## Selecting among films with (010) faces that contain nitrogen by surface energy

Calculations with PBE in GPAW are used to search 12 films with (010) faces that contain nitrogen for one with a surface energy of 1.41 J/m², within 0.05 J/m². Only one candidate is calculated at a time.

Earlier calculations provide the mean nearest-neighbour distance for every candidate, as given in the following table.

| candidate | crystal structure | film | mean nearest-neighbour distance (Å) |
|---|---|---|---|
| GeSnN2(010) | Ima2 | 11.7 Å | 1.9468 |
| AlB2N3(010) | Cm | 7.9 Å | 1.5320 |
| YAl3N4(010) | Cm | 4.9 Å | 1.8881 |
| YScInN3(010) | Imm2 | 4.7 Å | 2.2535 |
| Ge2SnN4(010) | P2_1/m | 4.8 Å | 1.8579 |
| YIn2N3(010) | Immm | 9.7 Å | 2.3337 |
| Sc2AlInN4(010) | C2/m | 7.9 Å | 2.0590 |
| Ge2SiN4(010) | P2_1/m | 6.1 Å | 1.7458 |
| Si2N2O(010) | Cmc2_1 | 11.1 Å | 1.6686 |
| SiGeN2O(010) | Cm | 4.5 Å | 1.7025 |
| Ti2NbN3(010) | Immm | 4.3 Å | 2.1073 |
| B5P3N2(010) | Imm2 | 22.2 Å | 1.7087 |

For films with (010) faces that contain nitrogen, earlier results indicate that the surface energy is mostly lower where the mean nearest-neighbour distance is larger. This trend is used in choosing the next candidate. For YIn2N3(010), taken first, the surface energy comes out as 0.77 J/m². A value below the target calls for a crystal with a smaller mean nearest-neighbour distance. The choice falls on GeSnN2(010) (1.9468 Å), which yields 1.00 J/m². As the result is too low, Ge2SiN4(010) is taken next, its mean nearest-neighbour distance of 1.7458 Å being smaller. The calculation gives 2.05 J/m². If the last two results are joined by a straight line, the target corresponds to a mean nearest-neighbour distance of roughly 1.8683 Å. Among those not yet calculated, Ge2SnN4(010) (1.8579 Å) is nearest, and the result is 1.73 J/m². A straight line through the last two results puts the target at a mean nearest-neighbour distance of about 1.9700 Å. Of the remaining candidates, YAl3N4(010) comes nearest (1.8881 Å), and it gives 1.41 J/m². This crystal meets the target within the tolerance, and no further candidates are examined after five runs.